One candidate at a time, r2SCAN calculations in GPAW 26.7.0 give the minimum direct gap of 10 crystals of space group P6_3/mmc, until one reaches 1.2 eV within 0.1 eV. A relaxation with PBE preceded these calculations and fixed the structures.

The table below gives the known mean atomic mass of every candidate.

```
candidate  mean atomic mass (u)
K3P                        37.1
LiBC                        9.9
K3As                       48.1
Li3Sb                      35.6
Na2S                       26.0
Rb3Bi                     116.3
ScN                        29.5
Li3Bi                      57.4
PbTe                      167.4
Li3P                       12.9
```

Previous work on crystals of space group P6_3/mmc shows that their mean atomic masses and minimum direct gaps mostly move in opposite directions, which guides the selection. We begin with ScN. Its minimum direct gap comes out as 1.6 eV. The last value is too high. A higher mean atomic mass points to Li3Bi, at 57.4 u, which gives 1.4 eV. To lower the result, we choose Rb3Bi, whose mean atomic mass of 116.3 u is higher. The calculation gives 0.3 eV. No crystal meeting the condition was found in three runs. Taken together with the guiding rule, the results narrow the wanted mean atomic mass to the interval between 57.4 u and 116.3 u. The untried candidates all lie outside it, so the search ends. The closest value obtained was 1.4 eV, for Li3Bi.